Finding the pressure that gives Fe5Ni2Pt3 (P4/mmm) the wanted density

Here we search for the pressure that gives Fe5Ni2Pt3 (P4/mmm) a density of 12.534 g/cm³, within 0.030 g/cm³. Each run is a calculation with MACE-MPA-0 in MACE 0.3.16. For this question, the runs are limited to 0, 2.5, 5 and 10 GPa. Other settings cannot be computed here.

We start at 5 GPa and get 12.676 g/cm³. Our result is too high, so we need to move the setting. We know that pressure raises the density. That points us to 0 GPa, which gives 12.389 g/cm³. Following a straight line through the last two runs, the target should be at about 2.5 GPa. So we try 2.5 GPa, the nearest available setting, and get 12.535 g/cm³. This result is within the tolerance, and we are done after three runs.

Here are all the runs from this walkthrough, shown in the order we ran them.

| pressure (GPa) | density (g/cm³) |
|---|---|
| 5 | 12.676 |
| 0 | 12.389 |
| 2.5 | 12.535 |